# SiGeSn2O8 (Imm2): setting the minimum direct gap through the choice of biaxial strain in the (001) plane

The question is at which biaxial strain in the (001) plane the minimum direct gap of SiGeSn2O8 (Imm2) reaches 1.47 eV, within 0.01 eV. I approached it with PBE calculations in GPAW 26.7.0. Runs are possible at -3.6, -2.4, -1.2 and 0 % and at no other settings.

At 0 %, the calculation gives 1.40 eV.

Since the starting point was an extreme setting and the result was too low, the search can only move in one direction. The next candidate is -2.4 %, and it yields 1.56 eV.

A straight line through the last two runs reaches the target at about -1.0 %. The nearest available setting is -1.2 %, which gave 1.47 eV.

That is close enough to the target of 1.47 eV, and the search concludes after three runs.